# Which of the crystals that contain cadmium has the wanted effective electron mass

Among 8 crystals that contain cadmium, we look for one whose effective electron mass is 0.356 mₑ, to within 0.009 mₑ. Each candidate is calculated separately with LDA, using GPAW 26.7.0. From earlier calculations, the band gap of each candidate is already known. The values are listed below.

| candidate | structure | band gap (eV) |
|---|---|---|
| ScCdS2Cl | P2/m | 0.75 |
| Cs2Cd2Sb2SeS5 | Cm | 1.09 |
| InCdS2Cl | P2/m | 0.61 |
| CaCdSi2O6 | C2/c | 3.66 |
| CdSnPbCl6 | P312 | 1.57 |
| Mg6ZnCdS8 | Cmmm | 0.82 |
| RbCdF3 | cubic perovskite | 2.88 |
| MgZnCdTe3 | P3m1 | 0.98 |

Among crystals that contain cadmium, a larger band gap has mostly gone together with a larger effective electron mass in earlier results. This helps us decide which candidate to try next. Our starting candidate is CaCdSi2O6. Its effective electron mass turns out to be 0.429 mₑ. This is too high, so we turn to a crystal with a smaller band gap: RbCdF3, whose band gap is 2.88 eV. It gives 0.415 mₑ. The result is above the target. We therefore choose a candidate with a smaller band gap, namely CdSnPbCl6 at 1.57 eV, and obtain 0.362 mₑ. This is close enough to the target, so we have found the crystal in question.